## Finding the strain along [001] under uniaxial stress that gives NaGa4 (I4/mmm) a set volume per atom

The volume per atom of NaGa4 (I4/mmm) depends on the strain along [001] under uniaxial stress. We look for the setting that gives 20.85 Å³, within 0.01 Å³. Each run uses PET-OMat-S in UPET. Only a fixed set of settings is available: -0.5, 0, +0.5 and +1 %.

We start at 0 %. The result is 20.78 Å³. Here stretching a crystal usually gives it more volume. Our result is too low, so +1 % is the sensible next step. It yields 20.85 Å³. That is close enough to 20.85 Å³, and we stop here after two runs.